Task: find the thickness of a film with (101) faces that brings the mean nearest-neighbour distance of Zr2Ni (I4/mcm) to 2.520 Å (tolerance 0.006 Å). Method: PBE, program: VASP. Runs can be carried out at 4.1, 6.1, 8.2 and 10.2 Å and at no other setting.

The search begins at 10.2 Å, where the value is 2.642 Å. The first run lies at a limit of the range, and its result is too high. Only one direction is left. The run at 8.2 Å gives 2.622 Å.

The value moved toward the target but did not reach it. Going further, to 6.1 Å, gives 2.620 Å. Right direction, too short a step. The next run, at 4.1 Å, gives 2.523 Å. The result lies within the tolerance, and the search stops here, after four runs.

The table below collects every run described so far, in the sequence in which they were performed.

```
thickness (Å)  mean nearest-neighbour distance (Å)
10.2                                         2.642
8.2                                          2.622
6.1                                          2.620
4.1                                          2.523
```